At which biaxial strain in the (11-20) plane does the density of ZnGeO3 (R-3) come to 6.22 g/cm³, within 0.01 g/cm³? Calculations with PBEsol, carried out in VASP 6.6.1, are used to answer this. The settings for which runs can be made are limited to -2.25, -1.5, -0.75 and 0 %. Values between or beyond these cannot be calculated.

The search begins at -2.25 %, where the result is 6.39 g/cm³. The result so far is too high, and since stretching a crystal usually lowers its density, the setting -0.75 % is the appropriate next step. It gives 6.27 g/cm³. A straight line through the last two runs reaches the target at about -0.13 %. The nearest available setting is 0 %, which gives 6.22 g/cm³. The target is thus met within the tolerance, and the search concludes after three runs.